Calculations with PBE in VASP were made to find at which biaxial strain in the (001) plane the minimum optical phonon frequency of MgZnO2 (P4/mmm) would come to 155.82 cm⁻¹, with a tolerance of 2.00 cm⁻¹. Only the settings 0, +1, +2 and +3 % were open to calculation.

The search began at 0 %, where the value came out at 181.22 cm⁻¹. The first run used the extreme setting at one end of the available range, and its value was already too high. Only settings on one side of it could therefore bring the value down, and the next run used +1 %, which gave 170.87 cm⁻¹. The last two runs, joined by a straight line, pointed to about +2.5 %. The next run was therefore made at +2 %, the nearest setting available, and gave 155.37 cm⁻¹. Since the value was within the tolerance, the search concluded, having required three runs in all.